# Finding the right strain along [0001] under uniaxial stress for the mean nearest-neighbour distance of GaInO3 (P6_3/mmc)

At what strain along [0001] under uniaxial stress does the mean nearest-neighbour distance of GaInO3 (P6_3/mmc) reach 1.9867 Å, within 0.0006 Å? Calculations with PBEsol in VASP 6.6.1 answer the question. Runs were possible at a fixed set of values, namely -1.6, -0.8, 0, +0.8 and +1.6 %.

We start at 0 %. The result is 1.9920 Å. The value stands too high at this point. Because stretching a crystal usually moves its atoms apart, the right move is clear. The search goes to −0.8 %. There it finds 1.9891 Å. By a linear estimate, the target lies near −1.46 %. The next run uses the closest setting, −1.6 %. It returns 1.9864 Å. This meets the target closely enough, and the search ends.

The table that follows sums up the runs, from first to last.

| strain (%) | mean nearest-neighbour distance (Å) |
|---|---|
| 0 | 1.9920 |
| −0.8 | 1.9891 |
| −1.6 | 1.9864 |